**A crystal with a set Young's modulus among crystals of space group C2/m**

13 crystals of space group C2/m are candidates. Target Young's modulus: 295.3 GPa, within 10.0 GPa. Each is calculated in turn with MACE-MPA-0 in MACE. Volume per atom for each candidate, from earlier calculations:

```
candidate	volume per atom (Å³)
YSc5N6	12.1
In4SiO8	13.6
Sr4CuAgO8	14.3
Ta4Ru2N3	12.7
NbW2Mo2	16.3
Ti4CrMoN6	9.4
MgS2	20.6
IrRu3O8	11.0
ZrNbCo4Si4	13.0
Zr2NbMoC4	11.9
Mg4ZnSe5	20.5
Ca4CSI2	26.8
Ge4Te2SeS	24.1
```

Among crystals of space group C2/m, a larger volume per atom has mostly gone with a lower Young's modulus in earlier results. The choice follows this.

First candidate: In4SiO8, Young's modulus 104.5 GPa. The value lies below the target, and a candidate with a smaller volume per atom is taken: Ti4CrMoN6 (9.4 Å³), which gives 302.3 GPa. It is within tolerance, so this is the crystal sought.